At which pressure does the lattice parameter a of TaNbCo5Ru (Pmm2) reach 3.613 Å, within 0.002 Å? Calculations with r2SCAN in VASP answer this. The search is limited to the settings 0, 2.5, 5 and 7.5 GPa, since runs are possible there and nowhere else.

A first run at 0 GPa gives 3.644 Å. So far the result is too high. It is known that pressure usually shortens the lattice parameters. This points to 2.5 GPa as the next setting, which gives 3.633 Å. By a linear estimate from the last two runs, the target lies at about 7.0 GPa. The next run uses the nearest setting, 7.5 GPa, and gives 3.612 Å. This is within the tolerance. The search is complete.

The runs above are gathered in one table, in the order of calculation.

```
pressure (GPa)	a (Å)
0	3.644
2.5	3.633
7.5	3.612
```